### Looking through crystals that contain ruthenium for the required bulk modulus

I have 10 crystals that contain ruthenium to choose from, and I want one with a bulk modulus of 194 GPa within 6 GPa. I compute the bulk modulus for one candidate at a time, with MACE-MPA-0 in MACE.

I start from earlier calculations, which give the mean nearest-neighbour distance for every candidate:

```
candidate,structure,mean nearest-neighbour distance (Å)
BaSrRuO4,I4mm,2.19
NiPtRu2,Cm,2.61
Ti2Ta2AlRu5,Amm2,2.64
TaRuW,Amm2,2.69
CoPdRu2Si8,P4mm,2.40
KRu2BiO6,P4/mmm,2.14
TaRu3O8,Cmmm,1.99
Co3Au3Ru2,P4mm,2.59
CaRu2AsP,I4mm,2.52
Ga2Ru,Fddd,2.58
```

Among crystals that contain ruthenium, earlier results show that a larger mean nearest-neighbour distance mostly goes with a higher bulk modulus. I let this guide which candidate to try.

I started with TaRuW. Its bulk modulus comes out as 266 GPa. Since the result is too high, I moved to CaRu2AsP, whose mean nearest-neighbour distance is smaller at 2.52 Å. The result is 95 GPa. Drawing a straight line through the two latest results suggests a mean nearest-neighbour distance of roughly 2.62 Å. The closest remaining crystal is NiPtRu2, at 2.61 Å, which yields 260 GPa. From a linear estimate over the last two runs, the mean nearest-neighbour distance should be about 2.57 Å. The closest remaining candidate is Ga2Ru at 2.58 Å, which gives 162 GPa. The value is below the target. I therefore chose Co3Au3Ru2, with its larger mean nearest-neighbour distance of 2.59 Å, and got 165 GPa. The search ends here without a match. Going by my results and the rule that guided the search, the wanted crystal should have a mean nearest-neighbour distance from 2.59 Å to 2.61 Å. None of the untried candidates lies in that interval. The nearest I came was 165 GPa, for Co3Au3Ru2.